The search looks among 13 crystals of space group I4/mmm for one with a minimum optical phonon frequency of 149 cm⁻¹, within 5 cm⁻¹. Candidates are calculated one by one with PBEsol in VASP 6.6.1.

Earlier calculations provide the volume per atom of all candidates. They are listed here.

```
candidate  volume per atom (Å³)
Al2Ga                     16.47
Hf2N2O                    17.01
CaCu2                     17.57
MoGe2                     14.86
GaPb2                     26.11
AlRh2                     13.39
Al4CuW                    17.49
ScCu2                     14.58
LaAl4                     20.77
KO2                       16.20
NaSn2                     26.94
InNi2Cu                   12.77
Th2SN2                    19.04
```

For crystals of space group I4/mmm, earlier results link the volume per atom to the minimum optical phonon frequency: where the volume per atom is larger, the minimum optical phonon frequency is mostly lower. The choice of candidates follows this. The first candidate is GaPb2, with a minimum optical phonon frequency of 35 cm⁻¹. This is too low, so a crystal with a smaller volume per atom is next: Al2Ga, at 16.47 Å³. It gives 84 cm⁻¹. The result falls short of the target. InNi2Cu, whose volume per atom is smaller at 12.77 Å³, follows and gives 149 cm⁻¹. This is the crystal sought. The search took three runs.